Which of 13 crystals of space group P4/mmm that contain cobalt reaches a maximum zone-centre phonon frequency without LO shift of 215.81 cm⁻¹, within 6.00 cm⁻¹? MACE-MPA-0 calculations in MACE 0.3.16 test one candidate at a time. The mean nearest-neighbour distance of every candidate is known from earlier calculations and listed below.

| candidate | mean nearest-neighbour distance (Å) |
|---|---|
| Al2CoNi | 2.48 |
| V13Co3 | 2.55 |
| CrFe2CoNi8 | 2.50 |
| LaGa5Co | 2.68 |
| MnCo2Ni2CuPt2 | 2.54 |
| NbAl5Co4 | 2.50 |
| AlCoCu2 | 2.50 |
| Fe2Co2N | 2.02 |
| Al5CoRu4 | 2.58 |
| NbGaCo2 | 2.54 |
| Co2PdIrSi8 | 2.35 |
| CoPtW6 | 2.74 |
| Ti2MnCo | 2.56 |

Since a larger mean nearest-neighbour distance has mostly meant a lower maximum zone-centre phonon frequency without LO shift for crystals of space group P4/mmm that contain cobalt in earlier results, the next candidate is picked by its mean nearest-neighbour distance. The search starts with CoPtW6, which gives 125.67 cm⁻¹. The result is too low. Next comes Al5CoRu4, whose mean nearest-neighbour distance is smaller (2.58 Å). It gives 330.84 cm⁻¹. A straight line through the last two results puts the target at a mean nearest-neighbour distance of about 2.67 Å. Of those left, LaGa5Co comes nearest (2.68 Å) and gives 217.38 cm⁻¹. This crystal is the one the search was looking for.